### Biaxial strain in the (0001) plane as a control of the density in TaNb5C6 (P-6)

The aim is the biaxial strain in the (0001) plane that brings the density of TaNb5C6 (P-6) to 8.142 g/cm³ within 0.020 g/cm³. The calculations use PBEsol in VASP. Calculations are available only at -2, -1, 0, +1 and +2 %.

A first run at −1 % returns 8.425 g/cm³. The value so far is too high. Since stretching a crystal usually lowers its density, the next run used 0 %, which gave 8.328 g/cm³. A straight line through the two most recent points meets the target near +1.9 %. The run at +2 %, the nearest possible setting, yields 8.140 g/cm³. This value falls within the tolerance, and no further runs are needed.